Task: find the biaxial strain in the (001) plane that brings the strain normal to the plane of SiGe3 (Cm) to −2.035 %. The result may deviate by 0.200 %. We compute with PET-MAD-S 1.6 in UPET 0.3.1. We can run the calculation at -3, -1.5, +1.5 and +3 %, and at no other setting.

At +1.5 %, the first run yields −1.056 %. The value so far is too high. We know that a crystal that is stretched in a plane usually gets thinner across it. The next setting is therefore +3 %. It gives −2.040 %.

That lies within the tolerance. The search took two runs. An interpolation between the runs puts exactly −2.035 % at about +2.99 %.